# Locating the strain along [001] under uniaxial stress at which BeCl2 (Ibam) reached the desired band gap

We sought the strain along [001] under uniaxial stress at which BeCl2 (Ibam) had a band gap of 6.171 eV, within 0.010 eV, and answered the question with LDA in GPAW 26.7.0 with local orbitals. All structures used here had first been relaxed with r2SCAN+D3(BJ). Only the settings 0, +1.5, +3 and +4.5 % were open to calculation.

The value obtained in the first run, at +1.5 %, was 6.135 eV.

As the result lay below the target and the direction was not yet known, a second run was made at +4.5 %. This gave 6.010 eV.

By a linear estimate through the last two points, the target lay at about +0.6 %. At 0 %, the nearest setting that could be used, the result was 6.192 eV.

The search ended without success. Between the neighbouring settings 0 % and +1.5 % the result crossed the target of 6.171 eV, but both values lay outside the tolerance. The nearer of the two was 0 %, at 6.192 eV, and a straight line between them gave about +0.6 % for the target.

The complete record of runs, in the order in which they were made, is given in the following table.

| strain (%) | band gap (eV) |
|---|---|
| 1.5 | 6.135 |
| 4.5 | 6.010 |
| 0 | 6.192 |